For W3MoSe8 (Imm2), the aim is to locate the biaxial strain in the (001) plane at which the in-plane stress equals -0.7 GPa within 0.1 GPa. The runs below were done with PBE+D3(BJ) in VASP. For this question the available runs cover -1, -0.5, +0.5 and +1 % only.

The first run, at +1 %, gives 1.3 GPa. Given that more stretching needs more tensile stress, a result that is too high calls for a move toward -0.5 %. The run there gives -0.7 GPa. The value is close enough to the target of -0.7 GPa, which ends the search after two runs.